Matching a required Young's modulus within a set of crystals of space group R-3m that contain oxygen

Among 16 crystals of space group R-3m that contain oxygen, a crystal with a Young's modulus of 204 GPa, within 9 GPa, was sought. Candidates were calculated one after another using PBE in VASP 6.6.1.

Values of formation energy for each candidate, taken from earlier calculations, were as follows.

| candidate | formation energy (eV/atom) |
|---|---|
| Hf2CO | -1.79 |
| Cs2Al2S3O | -1.50 |
| CsS2O6 | -0.61 |
| Mg3ZnO4 | -2.37 |
| InCuO2 | -1.14 |
| Na2Sn2O3 | -1.36 |
| Li2TaCo3O8 | -1.75 |
| Cs2Al2SO3 | -2.21 |
| CsLi6BiO6 | -1.69 |
| LiInO2 | -1.72 |
| LiPO2 | -1.09 |
| CuAg3O2 | -0.21 |
| MgZnO2 | -2.01 |
| LiInAg6O4 | -0.37 |
| AlAgO2 | -1.98 |
| AlCuO2 | -2.08 |

The choice was guided by earlier results for crystals of space group R-3m that contain oxygen: in most of them, a higher formation energy came with a lower Young's modulus.

For the first candidate, Li2TaCo3O8, the calculated Young's modulus was 166 GPa. The value was too low. The search moved to a lower formation energy with MgZnO2 (-2.01 eV/atom), which gave 198 GPa. This crystal was accepted as the one sought, which ended the search.